Which of the 12 crystals of space group P3m1 reaches a minimum direct gap of 2.221 eV, within 0.080 eV? The candidates are calculated in turn with r2SCAN, using VASP. Structural relaxation was carried out beforehand, with PBEsol. The candidates and their known mean atomic mass are as follows.

\begin{tabular}{lr}
\hline
candidate & mean atomic mass (u) \\
\hline
YAlInN3 & 45 \\
GaBP2 & 36 \\
Zn3Cd3SeS5 & 64 \\
Zn3SeS2 & 57 \\
AlB2Sb2As & 61 \\
GaInP2 & 62 \\
Cd6TeSe4S & 96 \\
Zn6TeSe3S2 & 68 \\
SrInAs & 92 \\
Pb6TeS5 & 128 \\
HgZnTe2 & 130 \\
ScGaInN3 & 45 \\
\hline
\end{tabular}

Among crystals of space group P3m1, a higher mean atomic mass has mostly been found together with a smaller minimum direct gap in earlier results. The search makes use of this.

1. We begin with HgZnTe2, which gives 0.215 eV.
2. The result falls short of the target. The next candidate therefore has a lower mean atomic mass: YAlInN3 (45 u), which gives 2.463 eV.
3. A straight line through the last two results puts the target at a mean atomic mass of about 54 u. Of the remaining candidates, Zn3SeS2 comes nearest (57 u), and it gives 2.178 eV.

This crystal is therefore the one that was sought, and the search ends here.